**Determination of the pressure at which BaSrZr2O6 (Imm2) attains a target lattice parameter c**

Target: a lattice parameter c of 5.774 Å (tolerance 0.007 Å) for BaSrZr2O6 (Imm2), adjusted through the pressure. Method: r2SCAN, VASP 6.6.1. Within this data set, the setting takes the values 0, 4, 8 and 16 GPa only.

The initial calculation at 0 GPa yields 5.906 Å. The result is too high. The side of the next step is fixed by the fact that pressure usually shortens the lattice parameters, and the run at 8 GPa gave 5.832 Å. A straight line through the last two runs reaches the target at about 14.3 GPa. The nearest available setting is 16 GPa, which gives 5.775 Å. With this result inside the tolerance, the search is complete. It required three runs.

All runs are summarized in the table below, in the sequence in which they were carried out.

| pressure (GPa) | c (Å) |
|---|---|
| 0 | 5.906 |
| 8 | 5.832 |
| 16 | 5.775 |